Among 8 crystals with the bcc structure, one is sought whose elastic constant C44 equals 113 GPa within 4 GPa. The candidates are calculated one after the other with PBEsol in VASP.

Earlier calculations provide the mean nearest-neighbour distance for every candidate, as shown below.

\begin{tabular}{lr}
\hline
candidate & mean nearest-neighbour distance (Å) \\
\hline
Sc & 3.142 \\
K & 4.516 \\
Tl & 3.335 \\
Cu & 2.455 \\
Ti & 2.777 \\
Zr & 3.049 \\
Ni & 2.385 \\
Ba & 4.227 \\
\hline
\end{tabular}

Among crystals with the bcc structure, the elastic constant C44 has in earlier results mostly fallen as the mean nearest-neighbour distance rises, and the search is guided accordingly.

The search begins with Ba. Its elastic constant C44 is calculated to be 11 GPa. Since the value is too low, a candidate with a smaller mean nearest-neighbour distance is chosen, namely Ti (2.777 Å). The calculation gives 39 GPa. As the value falls short of the target, the next candidate should have a smaller mean nearest-neighbour distance. This is Ni, at 2.385 Å, which gives 172 GPa. The last two results, joined by a straight line, point to a mean nearest-neighbour distance of about 2.559 Å. The nearest candidate left is Cu (2.455 Å), which gives 115 GPa. This crystal therefore satisfies the condition, and the search ends after four runs.